The aim here is to find the pressure at which the lattice parameter c of GaAs (wurtzite) equals 6.65 Å to within 0.01 Å. The calculations use PBE as implemented in GPAW. Calculations are available only at 0, 1.5, 3, 4.5 and 6 GPa.

The search starts at 0 GPa, where the result is 6.70 Å.

It is known that pressure usually shortens the lattice parameters. Given a result that is too high, the search continued with 1.5 GPa, which gave 6.65 Å. With this result inside the tolerance, the search is complete.